# Search for the biaxial strain in the (001) plane that gives CsPbCl3 (cubic perovskite) the wanted density

Using SevenNet 0.13.0 with SevenNet-0, a series of runs for CsPbCl3 (cubic perovskite) was made to locate the biaxial strain in the (001) plane that gives a density of 3.964 g/cm³ to within 0.009 g/cm³. Only the settings -1.6, -0.8, 0, +0.8 and +1.6 % were accessible in the calculations.

The first run, at 0 %, gives 3.918 g/cm³.

So far the result is too low, and stretching a crystal usually lowers its density. The search therefore moves to -1.6 %, where the value is 4.011 g/cm³.

The linear estimate based on the last two runs is about -0.79 %. Running at the nearest available setting, -0.8 %, yields 3.964 g/cm³.

This meets the target: at -0.8 % the value is 3.964 g/cm³, after three runs in total.